**Which biaxial strain in the (010) plane brings the density of LuGa3O6 (Cm) to a set value?**

Which biaxial strain in the (010) plane gives LuGa3O6 (Cm) a density of 6.39 g/cm³, to within 0.02 g/cm³? Runs with SevenNet-0 in SevenNet 0.13.0 settle the question. For this task, you pick your runs from -1.2, 0, +1.2 and +2.4 % and from nothing else.

Run one uses 0 % and returns 6.61 g/cm³.

The current value is too high. From physics we know that stretching a crystal usually lowers its density, so +2.4 % is the sensible next choice. It yields 6.40 g/cm³. The value is within the tolerance, and the search ends after two runs.